At what share of Sb replaced by As does the bulk modulus of GaSb (zinc blende) reach 52 GPa, within 1 GPa? Calculations with PET-MAD-S 1.6 in UPET answer this. We may pick from 0, 25, 50, 75 and 100 %. No other setting can be run.

We start at 50 %. The result is 56 GPa. That is too high. One run does not show which way to go. So a second run follows at 100 %. It gives 63 GPa. Next comes a linear estimate. The last two runs point to about 21 %. At 25 %, the closest setting, the result is 52 GPa. It meets the tolerance. In total the search took three runs.

Here are the runs, in the order in which they were carried out.

```
share replaced (%)	bulk modulus (GPa)
50	56
100	63
25	52
```